### Search over biaxial strain in the (0001) plane for a target density of states near the Fermi level in LaNd (R-3m)

Using PBEsol in FLEUR MaX-R8.1, the biaxial strain in the (0001) plane is varied until the density of states near the Fermi level of LaNd (R-3m) lies within 0.030 states/eV per atom of 7.851 states/eV per atom. Relaxation of the crystal structures had been done beforehand with PBE. Only the settings -1.5, -0.75, 0, +0.75 and +1.5 % were available for the runs.

The search begins at -0.75 %, with a result of 7.721 states/eV per atom. A second run at -1.5 % is needed, because the value is too low and one point alone does not show the direction. It gives 7.562 states/eV per atom. From a linear estimate through the last two runs, the target lies near -0.14 %, so the next run is at 0 %, the closest setting available. It gives 7.862 states/eV per atom. That result lies close enough to 7.851 states/eV per atom, so no further run is needed.